### Finding the pressure that gives SiGe (Pmma) the wanted density

Using PBEsol in VASP 6.6.1, I search for the pressure at which the density of SiGe (Pmma) equals 4.118 g/cm³, within 0.020 g/cm³. I can only run the calculation at the following settings: 0, 1.5, 3 and 6 GPa.

I begin at 3 GPa, which gives 4.066 g/cm³. My result is too low at this point. Since pressure raises the density, the next setting should be 6 GPa. It gives 4.189 g/cm³. Neither 3 GPa nor 6 GPa gives a result within the tolerance, although the target of 4.118 g/cm³ lies between them and no setting is available in between. The closest is 3 GPa with 4.066 g/cm³. Interpolating linearly, I estimate that the target is reached at about 4.3 GPa.